Using PBEsol in VASP, I search for the share of Rh replaced by Ag at which the lattice parameter a of Rh (fcc) equals 4.0533 Å, within 0.0100 Å. I can only run the calculation at the following settings: 0, 25, 75 and 100 %.

I start with a run at 25 % and obtain 3.8473 Å.

This falls short of the target. To learn which way the value moves, I need a second run, and at 100 % I get 4.0510 Å.

That is close enough to the target of 4.0533 Å, and I stop after two runs.